# A search through helium interstitials for a given defect formation energy

There are 11 helium interstitials to choose from. We look for one with a defect formation energy of 2.577 eV, within 0.100 eV. The defect formation energy is calculated with PBEsol in the unnamed code, one candidate at a time. For each candidate, the maximum shift of a host atom is already known from previous calculations. The table collects them.

| candidate | crystal structure | defect | max. shift of a host atom (Å) |
|---|---|---|---|
| Rh3Si2 | P-3m1 | He interstitial, −1% biaxial strain in the (0001) plane, cell of 31 atoms | 0.040 |
| ThAu2 | P6/mmm | He interstitial, cell of 37 atoms | 0.344 |
| MoN | P6_3mc | He interstitial, cell of 33 atoms | 0.126 |
| Cd2SeS | I-42d | He interstitial, cell of 41 atoms | 0.090 |
| PaNa3F8 | I4/mmm | He interstitial, cell of 25 atoms | 0.030 |
| ThLuAl6 | P-6m2 | He interstitial, cell of 25 atoms | 0.340 |
| AgPd2Sn | P4/mmm | He interstitial, cell of 33 atoms | 0.230 |
| Nb3S4 | P6_3/m | He interstitial, cell of 29 atoms | 0.003 |
| GaAlSb2 | P3m1 | He interstitial, cell of 37 atoms | 0.039 |
| Sc4Ir7Si6 | Im-3m | He interstitial, cell of 35 atoms | 0.618 |
| Na3InP2O8 | C2/m | He interstitial, cell of 43 atoms | 0.113 |

Among helium interstitials, a larger maximum shift of a host atom mostly goes with a higher defect formation energy. This is known from earlier results. It guides the choice of candidates.

We begin with the He interstitial in ThAu2, which gives 2.126 eV.

We are below the target. Next is the He interstitial in Sc4Ir7Si6, with a larger maximum shift of a host atom of 0.618 Å. Its result is 2.555 eV.

The tolerance is met. We have found the crystal we were looking for.